Calculations with r2SCAN in VASP were run one candidate at a time to find which of 12 films with (100) faces that contain germanium gives a work function of 4.851 eV within 0.040 eV. Values of mean nearest-neighbour distance for all candidates, taken from previous calculations, were as follows.

```
candidate	crystal structure	film	mean nearest-neighbour distance (Å)
ZrTiSi3Ge(100)	C2	6.5 Å	2.5340
NiPdSiGe(100)	Pmn2_1	8.3 Å	2.3298
Ti2Ag2SiGe(100)	Pmn2_1	7.6 Å	2.5459
CoPtSiGe(100)	Pmn2_1	5.2 Å	2.2962
NaAlGe(100)	P4/nmm	6.2 Å	2.7278
SrPtGe3(100)	I4mm	6.7 Å	2.6366
HfTiSi3Ge(100)	C2	6.5 Å	2.5392
NiPdGe2(100)	Pmn2_1	7.0 Å	2.3648
Cu3Ge(100)	Pmmn	6.2 Å	2.5680
Si2GeSnC2(100)	I-4m2	6.9 Å	2.0031
PtIrSiGe(100)	Pmn2_1	5.4 Å	2.3891
TiTaSi2Ge2(100)	C2	6.4 Å	2.5648
```

The choice was guided by earlier results for films with (100) faces that contain germanium, among which a larger mean nearest-neighbour distance mostly went with a smaller work function.

1. A first calculation for HfTiSi3Ge(100) returned 4.171 eV.
2. To bring the value up, a smaller mean nearest-neighbour distance was needed. NiPdSiGe(100), at 2.3298 Å, was calculated and returned 4.674 eV.
3. A straight-line estimate through the two latest results pointed to a mean nearest-neighbour distance near 2.2561 Å. Among the candidates left, CoPtSiGe(100) (2.2962 Å) was closest. Its result was 4.823 eV.

The requirement was met, and no further crystals were examined.